The question is which share of Cu replaced by Au gives Mn3Cu3Sn2 (Amm2) a maximum zone-centre vibration frequency of 178 cm⁻¹, within a tolerance of 1 cm⁻¹. Each step is a calculation with MACE-MPA-0, carried out in MACE. Because runs can only be performed at 0, 33.3, 66.7 and 100 %, the question comes down to choosing among these settings.

A first calculation at 0 % yields 187 cm⁻¹. The search began at the edge of the range, where the result turned out too high. That narrowed the options to settings on one side only, and the following run, with 33.3 %, gives 185 cm⁻¹. The last step went the right way but not far enough, so the next run goes further, to 100 %. It gives 171 cm⁻¹. Fitting a straight line to the last two points puts the target near 67 %. At 66.7 %, the nearest setting available, the result is 177 cm⁻¹. This result is close enough to the target of 178 cm⁻¹, and the search stops.

The table below lists every run described above, in the order in which it was carried out.

<table>
<tr><th>share replaced (%)</th><th>max. vibration at Γ (cm⁻¹)</th></tr>
<tr><td>0</td><td>187</td></tr>
<tr><td>33.3</td><td>185</td></tr>
<tr><td>100</td><td>171</td></tr>
<tr><td>66.7</td><td>177</td></tr>
</table>